**Setting the density of La2Al2InSb (Imm2) through the biaxial strain in the (001) plane**

To find the biaxial strain in the (001) plane for which the density of La2Al2InSb (Imm2) is 5.909 g/cm³ (within 0.010 g/cm³), I ran a series of PBE calculations in the unnamed plane-wave code. Only -3, -2, -1 and 0 % can be used as settings.

The first run, at 0 %, gives 5.769 g/cm³. The value so far is too low. Since stretching a crystal usually lowers its density, I moved to -2 %, which gave 5.913 g/cm³. This is within the tolerance of the target, so I stopped the search here. By interpolation between the runs, the value of exactly 5.909 g/cm³ corresponds to roughly -1.94 %.